To determine at which pressure the melting point of YSe (rock salt) comes to 2493.0 K (within 10.0 K), we performed a series of PBEsol calculations with VASP. A machine-learned potential gave a first melting point, which was then corrected to PBEsol. Runs can be carried out only at 0, 0.5, 1 and 1.5 GPa, with no intermediate settings.

At 0 GPa, the initial run returns 2263.7 K. With the first run placed at one end of the range of settings and its result too low, all remaining candidates lie on a single side. Among them, 0.5 GPa comes next, and it gives 2329.5 K. From a straight line through the last two points, the target should lie at roughly 1.74 GPa. The run at 1.5 GPa, the nearest setting available, yields 2493.0 K. The value is within the tolerance, which ends the search.